### The share of Hf replaced by Nb that gives HfC (rock salt) a chosen density of states near the Fermi level

For HfC (rock salt), the density of states near the Fermi level depends on share of Hf replaced by Nb. The aim is a value of 0.139 states/eV per atom, within 0.010 states/eV per atom. The calculations are done with LDA in GPAW. The settings at which a calculation may be performed are restricted to 0, 25, 75 and 100 %.

The first result is 0.347 states/eV per atom. It comes from the run at 100 %. The first value was too high. It came from a setting at the end of the range. Every other setting lies on the same side. We try 25 % and get 0.215 states/eV per atom. The value moved toward the target. It did not reach it. A run at 0 %, further in the same direction, gives 0.145 states/eV per atom. The value is close enough to the target. No further runs are needed.